This section describes how I searched for the biaxial strain in the (001) plane at which the mean nearest-neighbour distance of ScVO4 (I4_1/amd) equals 1.777 Å within 0.001 Å, with calculations at the PET-OMAD-S+D3(BJ) level in UPET. Only 0, +1, +2 and +3 % can be used as settings.

A first run at 0 % results in 1.765 Å. The value so far is too low. Since stretching a crystal usually moves its atoms apart, I moved to +2 %, which gave 1.778 Å. This falls within the tolerance, which ends the search after two runs. By interpolation between the runs, the value of exactly 1.777 Å corresponds to roughly +1.85 %.